The goal is a volume per atom of 32.59 Å³ for ScSnSe2I (I-4m2), with a tolerance of 0.02 Å³, and the setting we vary is the strain along [001] under uniaxial stress. Each run is a PET-OMAD-S calculation in UPET. The set of possible runs is limited to 0, +1, +2 and +3 %.

Our first setting is +1 %, and it gives 32.48 Å³. The current value is too low. It is known that stretching a crystal usually gives it more volume. Following that, the next setting is +2 %, with a result of 32.59 Å³. That is within the tolerance, so the search ends here, after two runs.